Which biaxial strain in the (001) plane gives LaAlO3 (cubic perovskite) the wanted volume per atom?

For LaAlO3 (cubic perovskite), the task is to find the biaxial strain in the (001) plane at which the volume per atom comes to 10.86 Å³, give or take 0.03 Å³. The runs were done with SevenNet-0 in SevenNet 0.13.0. Keep in mind that we can only run the calculations at -2, -1, 0, +1 and +2 %, so the answer has to be one of those settings.

I started at 0 %, which gives 11.07 Å³.

The current result is too high, and stretching a crystal usually gives it more volume. Putting those two together, the next setting to try was -1 %. It gave 10.94 Å³.

A straight line through the last two runs reaches the target at about -1.6 %. The nearest setting available is -2 %, which gives 10.81 Å³.

No setting hits the target. The results for -2 % and -1 %, which are neighbours in the range, bracket 10.86 Å³, but neither is within the tolerance. The closer of the two is -2 %, at 10.81 Å³. A straight line between them reaches 10.86 Å³ at about -1.6 %.